To find which of 13 crystals that contain niobium has a formation energy of −0.99 eV/atom within 0.10 eV/atom, candidates are calculated singly with r2SCAN in VASP.

Below is the mean nearest-neighbour distance of each candidate, taken from earlier calculations.

| candidate | mean nearest-neighbour distance (Å) |
|---|---|
| MgHf2Nb (Pmm2) | 3.0131 |
| ZrNbF6 (Fm-3m) | 2.0694 |
| TaNb4VN6 (Amm2) | 2.1698 |
| Nb4As3P (C2) | 2.5852 |
| SrCaHfNbO6 (F-43m) | 2.1815 |
| Nb6AlIn (Pm-3) | 2.6250 |
| BaSrTiNbO6 (F-43m) | 2.1693 |
| NbAlNi2 (Heusler) | 2.5741 |
| NbW2C3 (Cm) | 2.1915 |
| TaNbC (P3m1) | 2.1953 |
| Ti3NbSi8 (Amm2) | 2.4917 |
| Ta2Nb2WMoC3N3 (Cm) | 2.1853 |
| NbVO5 (Pmn2_1) | 1.7672 |

Among crystals that contain niobium, a larger mean nearest-neighbour distance has mostly gone with a higher formation energy in earlier results. The search uses this to pick the next candidate.

The first candidate is SrCaHfNbO6, with a formation energy of −3.33 eV/atom. Since the value is below the target, Nb6AlIn is chosen for its larger mean nearest-neighbour distance of 2.6250 Å. Its result is −0.14 eV/atom. A linear estimate from the last two results gives a mean nearest-neighbour distance of about 2.5068 Å. Of the remaining candidates, Ti3NbSi8 (2.4917 Å) is closest. It yields −0.51 eV/atom. A straight line through the last two points suggests a mean nearest-neighbour distance of about 2.3188 Å, so TaNbC, with 2.1953 Å, is next. It gives −0.68 eV/atom. The target lies below this value, so Ta2Nb2WMoC3N3, at a smaller mean nearest-neighbour distance of 2.1853 Å, is calculated next: −0.75 eV/atom. The results so far and the rule guiding the search place the wanted crystal at a mean nearest-neighbour distance between 2.1815 Å and 2.1853 Å. No untried candidate falls in this range. The closest result was that of Ta2Nb2WMoC3N3, at −0.75 eV/atom.